The question here is which biaxial strain in the (001) plane gives TiNbMo2 (Imm2) a mean nearest-neighbour distance of 2.7411 Å, within 0.0020 Å, and we settled it with SevenNet-0 calculations in SevenNet 0.13.0. The available runs are restricted to -2.25, -1.5, -0.75 and 0 %, and intermediate settings were not computed.

The search began at -1.5 %, where the value is 2.7204 Å. Given that stretching a crystal usually moves its atoms apart, a value that is too low points toward 0 %, and the run there gave 2.7494 Å.

The last two runs, joined by a straight line, suggest roughly -0.43 %, and the nearest setting we could use, -0.75 %, yields 2.7411 Å. That is close enough to the target, 2.7411 Å, and the search stops here after three runs.